### Search over biaxial strain in the (001) plane for a chosen volume per atom of YSc2In3N6 (Cm)

At which biaxial strain in the (001) plane does the volume per atom of YSc2In3N6 (Cm) come to 12.67 Å³, within 0.03 Å³? Calculations with PBE in the unnamed code answer this. No values are stored for settings other than -2.4, -1.2, 0, +1.2 and +2.4 %.

Starting at +2.4 % gives a value of 13.16 Å³. It is known that stretching a crystal usually gives it more volume. With the current value too high, the next setting is 0 %, and it gives 12.82 Å³. The last two runs, joined by a straight line, point to about -1.1 %. The nearest setting available is -1.2 %, and it gives 12.66 Å³. This is within the tolerance, so the search ends here.